At which number of layers does the mean nearest-neighbour distance of HgSnSe2 (Cm) reach 2.651 Å, within 0.001 Å? This is determined here through PBE+D3(BJ) calculations in VASP. Only the settings 1, 2, 3 and 4 layers are accessible to the calculations.

The run at 1 layer returns 2.634 Å. An extreme setting was used for the first run, and the resulting value fell short of the target. The remaining settings all lie on one side of it. Of these, 3 layers came next and gave 2.648 Å.

The change was in the right direction but insufficient. Continuing to 4 layers yields 2.651 Å. With this result inside the tolerance, the search stops.